I looked for a crystal among 12 crystals that contain calcium whose effective electron mass is 0.47 mₑ, allowing 0.04 mₑ either way, using LDA in SIESTA on one candidate at a time. I used structures relaxed with r2SCAN as input for these calculations. Below is the band gap of each candidate, taken from earlier calculations.

\begin{tabular}{lrr}
\hline
candidate & structure & band gap (eV) \\
\hline
Sr2Ca2BiSbO & I4mm & 0.86 \\
Ca2NF & P-3m1 & 1.54 \\
SrCaC2O6 & Pmc2\_1 & 4.66 \\
CaHf2O5 & Cmcm & 4.65 \\
CaZrO3 & cubic perovskite & 3.14 \\
BaCaSn2O6 & P4/mmm & 0.84 \\
BaCaHf2O6 & P4/mmm & 3.46 \\
CaZn2O3 & P3m1 & 1.03 \\
CaZr2PbO6 & Pmm2 & 3.21 \\
CaMg2S3O12 & P6\_3/m & 5.73 \\
CaZrO3 & P4mm & 3.23 \\
CaHf2PbO6 & Amm2 & 3.22 \\
\hline
\end{tabular}

Earlier results for crystals that contain calcium show that those with a larger band gap mostly have a larger effective electron mass. I use this to guide the choice.

For Ca2NF, the first candidate, I get 0.36 mₑ. Too low, so I move to a larger band gap and pick CaZr2PbO6 (3.21 eV). The result is 0.93 mₑ. That is too high, so I take a crystal with a smaller band gap: CaZrO3 (cubic perovskite), with 3.14 eV. It gives 0.49 mₑ. I stopped here, since this crystal fits the target of 0.47 mₑ.